Calculations with optB88-vdW in CP2K 2026.2 are used to find the biaxial strain in the (010) plane that brings the strain normal to the plane of WMo3Se8 (Pmm2) to -0.338 % within 0.080 %. Calculations are available only at the following settings: -1.5, -0.75, +0.75 and +1.5 %.

The first run, at -0.75 %, gives 0.376 %.

At this stage the result is too high. It is known that a crystal that is stretched in a plane usually gets thinner across it. The search therefore moves to +0.75 %, where the value is -0.386 %. The search ends at +0.75 %, where the value is -0.386 %, within the tolerance of the target.